# Finding a crystal with a set defect formation energy among oxygen vacancies

My aim is a crystal among 13 oxygen vacancies with a defect formation energy of 3.6 eV, give or take 0.1 eV. I run PBE calculations in VASP for one candidate after another. Here are the known values of the maximum shift of a host atom for the candidates, taken from earlier calculations.

| candidate | crystal structure | defect | max. shift of a host atom (Å) |
|---|---|---|---|
| Ga2O3 | C2/m | O vacancy (site 3 of 3), cell of 29 atoms | 0.386 |
| Fe2SbAsO6 | R3m | O vacancy (2-fold site), cell of 29 atoms | 0.801 |
| KLiTa2O6 | Pmm2 | O vacancy (next to 2 Li and 2 Ta), cell of 29 atoms | 0.319 |
| CsLiH4SO5 | Cm | O vacancy (site 1 of 4), cell of 23 atoms | 0.686 |
| Sr2TiSnO6 | C2/m | O vacancy (5-fold site), cell of 29 atoms | 0.404 |
| TiRuO4 | P-42_1m | O vacancy (next to 2 Ru and 1 Ti), cell of 23 atoms | 0.303 |
| LuVFeO4 | R3m | O vacancy (next to 3 Lu and 1 V), cell of 27 atoms | 0.162 |
| AlInO3 | R3c | O vacancy, cell of 39 atoms | 0.428 |
| ZrHf3O8 | Pmm2 | O vacancy (site 4 of 6), cell of 23 atoms | 0.139 |
| Sr2NbRuO6 | I4/m | O vacancy (6-fold site), cell of 29 atoms | 0.207 |
| Mg3Zn4O7 | R3m | O vacancy (site 4 of 7), cell of 41 atoms | 0.289 |
| TaNbO5 | Pm | O vacancy (site 3 of 5), cell of 27 atoms | 0.211 |
| ZrCd2O4 | spinel | O vacancy, cell of 27 atoms | 0.236 |

To choose the next candidate, I relied on earlier results for oxygen vacancies: in these, a larger maximum shift of a host atom mostly comes with a lower defect formation energy.

The first candidate is the O vacancy in Fe2SbAsO6, with a defect formation energy of 3.1 eV.

The value is below the target. I therefore chose the O vacancy in CsLiH4SO5, with its smaller maximum shift of a host atom of 0.686 Å, and got 3.6 eV.

This is the crystal I was looking for, so the search ends after two runs.